Goal: a volume per atom of 10.29 Å³ for ZrB2 (P6/mmm), within 0.01 Å³, set by strain along [11-20] under uniaxial stress. All runs are PET-OMat-S calculations in UPET. The answer must come from runs at 0, +1.2, +2.4 and +3.6 %, since these are the only settings that can be computed.

The search begins at +1.2 %, with a result of 10.38 Å³.

Stretching a crystal usually gives it more volume. As the value is too high, 0 % is the next setting to try. It gives 10.30 Å³. That meets the target within the tolerance. The search stops here after two runs.